This section searches 9 crystals of space group P4/mmm that contain oxygen for a minimum direct gap of 4.407 eV, with a tolerance of 0.030 eV. The calculations use PBEsol0 in the unnamed code and proceed candidate by candidate. A separate relaxation with PBEsol supplied the crystal structures.

The following table gives the known mean atomic mass of each candidate.

```
candidate   mean atomic mass (u)
Sr2ZrTiO6                   41.0
K2TaNbO6                    44.8
ZrTiPb2O6                   64.9
HfTi2Pb3O9                  69.3
Ba2ZrTiO6                   51.0
Hf2SnPb3O9                  82.8
Mg3ZnO4                     25.3
Ti2SnPb3O9                  65.3
ZrTi2Pb3O9                  63.5
```

Among crystals of space group P4/mmm that contain oxygen, a higher mean atomic mass has in earlier results mostly gone together with a smaller minimum direct gap. The search draws on this tendency. For ZrTi2Pb3O9, the first candidate, the calculation yields 3.722 eV. The value lies below the target. A lower mean atomic mass is called for, and K2TaNbO6, at 44.8 u, gives 4.001 eV. Since the value is too low, the next candidate should have a lower mean atomic mass. For Sr2ZrTiO6 (41.0 u), the result is 4.406 eV. This meets the target of 4.407 eV within the tolerance. The crystal sought has been found after three runs.